Which of 9 bismuth-doped crystals has a substitution energy of 2.019 eV, within 0.060 eV? To find out, I calculated the substitution energy for one candidate at a time. I used PBE+D3(BJ) in GPAW 26.7.0.

For each candidate, the change in volume per atom is already known from earlier work. The table shows these values.

| candidate | crystal structure | defect | change in volume (%) |
|---|---|---|---|
| Mo2SeS3 | P-3m1 | Bi-doped, cell of 36 atoms | 1.06 |
| ReMoSn2S8 | Pmm2 | Bi-doped, cell of 24 atoms | 1.20 |
| WS2 | P6_3/mmc | Bi-doped, cell of 24 atoms | 3.89 |
| HfPt2Te5Se | P3m1 | Bi-doped, cell of 36 atoms | 0.42 |
| TaMoS4 | P-3m1 | Bi-doped, cell of 36 atoms | 0.75 |
| WMo3Se2S6 | Pmm2 | Bi-doped, cell of 24 atoms | 2.56 |
| In2SeS | P-6m2 | Bi-doped, cell of 32 atoms | 1.52 |
| SnPb2I6 | P3m1 | Bi-doped, cell of 36 atoms | 0.37 |
| TaMoSe2S2 | P3m1 | Bi-doped, cell of 24 atoms | 1.06 |

Among bismuth-doped crystals, a larger change in volume per atom mostly goes with a higher substitution energy. This is known from earlier results. It helps us choose the next candidate.

The first crystal to be calculated is Bi-doped WMo3Se2S6. It gives 2.089 eV.

This is too high. The next choice is Bi-doped In2SeS, which has a smaller change in volume per atom of 1.52 %. Its result is 2.040 eV.

The search ends with Bi-doped In2SeS. Its value of 2.040 eV meets the target.